Runs with PBE in CP2K 2026.2 are used to find the biaxial strain in the (001) plane at which CuO (P4_2/mmc) reaches a mean nearest-neighbour distance of 1.9748 Å. A deviation of up to 0.0008 Å is accepted. The settings available for runs are -1.5, -0.75, 0, +0.75 and +1.5 %, and no others.

A run at 0 % comes first. It gives 1.9706 Å. The value so far is too low. We know that stretching a crystal usually moves its atoms apart. This points to +0.75 % as the next setting. It gives 1.9746 Å. This falls within the tolerance of the target value, 1.9748 Å. The search ends after two runs.